We look for the share of Ti replaced by Sn that brings the mean nearest-neighbour distance of HfTi3O8 (Immm) to 2.0684 Å within 0.0050 Å, calculating with r2SCAN in VASP 6.6.1. The possible settings for a run are limited to 0, 33.3, 66.7 and 100 %, so the answer has to be found among these values.

A first calculation at 0 % returns 1.9646 Å.

The starting setting was the most extreme one available, and the value it produced was too low. It follows that the answer must lie among the settings on one side only. The next step therefore takes 66.7 %, with the result 2.0070 Å.

Since the last step fell short, the search continues in the same direction to 100 %, which gives 2.0650 Å.

The result lies close enough to the target of 2.0684 Å, and the search stops after three runs.